# Finding the biaxial strain in the (010) plane that sets the mean nearest-neighbour distance of Al2GaIn2P5 (Cm)

For Al2GaIn2P5 (Cm), we search for the biaxial strain in the (010) plane that gives a mean nearest-neighbour distance of 2.4048 Å within 0.0020 Å. The runs use PBE in VASP 6.6.1. Calculations are available only at -3, -2, -1 and 0 %.

At 0 %, the result is 2.4190 Å. So far the value is too high. The next setting is -2 %, chosen because stretching a crystal usually moves its atoms apart. It gives 2.3929 Å. A straight line through the last two runs reaches the target at about -1.1 %. The nearest available setting is -1 %. It gives 2.4059 Å. The result lies within the tolerance. The search ends after three runs.